We want to know at which biaxial strain in the (0001) plane the maximum zone-centre phonon frequency without LO shift of WTeSe (P-3m1) reaches 283 cm⁻¹, within 1 cm⁻¹. We answer this with r2SCAN+D3(BJ) calculations in VASP. Runs are available at -1, 0, +1 and +2 % and at no other settings.

At 0 %, the starting point, the calculation yields 285 cm⁻¹. The result is higher than wanted. Which way to move is not yet known from one run, so the next calculation is at +2 %. It gives 279 cm⁻¹. Fitting a straight line through the last two runs, we expect the target near +0.7 %. The closest setting available is +1 %, and there the result is 282 cm⁻¹. That is within the tolerance, and the search stops here, after three runs in total.

All runs discussed so far are collected in the following table, in the order they were carried out.

```
strain (%)  max. phonon at Γ, no LO shift (cm⁻¹)
0                                            285
2                                            279
1                                            282
```